**Tuning the strain normal to the plane of Si5GeN8 (Pm) by biaxial strain in the (001) plane**

The aim was to find the biaxial strain in the (001) plane at which the strain normal to the plane of Si5GeN8 (Pm) came to -1.1 %, within 0.2 %. The runs used PBEsol in VASP. Only a fixed set of settings was available for the simulations: -3, -1.5, +1.5 and +3 %.

Starting at -1.5 %, the calculation returned 1.1 %. With the current value too high, the search drew on a basic fact: a crystal that is stretched in a plane usually gets thinner across it. Following it, the next run was made at +1.5 % and gave -1.1 %. That was close enough to -1.1 %, and the search ended after two runs.